Among 10 films that contain copper, the one with a surface energy of 1.137 J/m², within 0.050 J/m², was sought. The surface energy was calculated for one candidate at a time at the PET-OMat-S+D3(BJ) level with UPET 0.3.1.

For each candidate, the mean nearest-neighbour distance obtained in earlier calculations is summarized in the table below.

| candidate | crystal structure | film | mean nearest-neighbour distance (Å) |
|---|---|---|---|
| InCuSe2(110) | I-42d | 4.2 Å | 2.4535 |
| CuCl(110) | zinc blende | 5.6 Å | 2.2557 |
| Zn2CuAs2O8(001) | P-1 | 12.6 Å | 1.7725 |
| AlGaCu2O4(11-20) | P-3m1 | 5.9 Å | 1.8369 |
| CuInS2(110) | I-42d | 5.8 Å | 2.2897 |
| AlCuTe2(110) | I-42d | 6.4 Å | 2.5631 |
| In2CuAuO4(010) | C2/m | 8.3 Å | 1.9874 |
| Cu2O(111) | Pn-3m | 4.9 Å | 1.8390 |
| InCuO2(10-10) | R-3m | 4.8 Å | 1.8795 |
| CuAuI2(11-20) | P3m1 | 6.7 Å | 2.5831 |

The choice of the next candidate was based on earlier results for films that contain copper, according to which a larger mean nearest-neighbour distance is mostly accompanied by a lower surface energy.

Initially, CuAuI2(11-20) was calculated, and its surface energy was found to be 0.161 J/m².

The result lay below the target. Accordingly, a candidate with a smaller mean nearest-neighbour distance was selected, namely In2CuAuO4(010) (1.9874 Å), which gave 1.126 J/m².

Since this result lies within the tolerance, the search was concluded with this crystal.